The aim was a volume per atom of 12.95 Å³ for Mn3In2Re3C2 (P-4m2), within 0.04 Å³, by varying the biaxial strain in the (001) plane. Calculations used PBEsol in the unnamed plane-wave code. Only -4.5, -3, -1.5 and 0 % are available as settings for the runs.

The first run, at -1.5 %, gives 12.70 Å³.

It is known that stretching a crystal usually gives it more volume. The result so far was too low, so the next setting was 0 %. This gave 12.98 Å³.

The result is close enough to 12.95 Å³, so no further runs were needed.